Finding the biaxial strain in the (0001) plane that gives ScAgSe2 (P-3m1) a chosen minimum direct gap

At which biaxial strain in the (0001) plane does the minimum direct gap of ScAgSe2 (P-3m1) reach 1.00 eV, within 0.01 eV? Calculations with PBEsol in VASP 6.6.1 answer this. The search is limited to the settings -0.75, 0, +0.75 and +1.5 %, since runs are possible there and nowhere else.

The first setting is 0 %, and it gives 0.96 eV. The value is too low. With only one run the direction is unknown, so the next run is at -0.75 %. It gives 0.93 eV.

A straight line through the last two points crosses the target at about +1.00 %. Of the available settings, +0.75 % is nearest. It gives 1.00 eV. This is within the tolerance. The search is complete.